# Solution sheet: band gap of crystals of space group C2/c

Task: among 10 crystals of space group C2/c, find one with a band gap of 3.8 eV, within 0.1 eV. Each candidate is calculated in turn with WC in Quantum ESPRESSO. Before these calculations, the structures were relaxed with PBE.

Known values of the mean atomic mass for all candidates:

| candidate | mean atomic mass (u) |
|---|---|
| CaGa4O7 | 35.9 |
| AlTlH4 | 39.2 |
| K2CO3 | 23.0 |
| Cr2F5 | 28.4 |
| Cr2Br5 | 71.9 |
| CdNiSi2O6 | 32.3 |
| TiSi2O6 | 22.2 |
| Cr2Cl5 | 40.2 |
| Ag2CO3 | 46.0 |
| CaAl4O7 | 21.7 |

For crystals of space group C2/c, those with a higher mean atomic mass mostly have a smaller band gap. This guides the choice.

AlTlH4 is calculated first. Its band gap is 1.0 eV. The value is too low. A lower mean atomic mass should help, so we try TiSi2O6 (22.2 u). It gives 3.4 eV. Below the target. The next candidate, CaAl4O7, has a lower mean atomic mass of 21.7 u. It gives 3.9 eV. This is the crystal we were looking for.